# Finding the biaxial strain in the (001) plane at which TaAlO4 (C2/m) reaches a chosen density

Calculations with PBEsol in VASP are used to find out which biaxial strain in the (001) plane brings the density of TaAlO4 (C2/m) to 6.70 g/cm³, to within 0.02 g/cm³. No settings other than -3.6, -2.4, -1.2 and 0 % can be used in the calculations.

At −2.4 %, the first calculation gives 6.59 g/cm³. Because stretching a crystal usually lowers its density, and the value at this point is too low, it makes sense to move to −3.6 %. This run gave 6.70 g/cm³. This result is close enough to the target of 6.70 g/cm³, and the search stops after two runs.